Which strain along [110] under uniaxial stress brings the minimum direct gap of BaSnO3 (cubic perovskite) to 1.107 eV? We accept anything within 0.004 eV. To find out, we run PBE in PySCF 2.15.1. Before these calculations, the crystal structures had been relaxed. The method for that was PBEsol. There are runs at -1.5, -0.75, 0, +0.75 and +1.5 %. Those are the only settings we can use.

The first run is at 0 %. It gives 1.084 eV.

The result is too low. We need a second point to see the trend. At -1.5 % we get 1.106 eV. That result falls inside the tolerance. The search ends here, with two runs in total.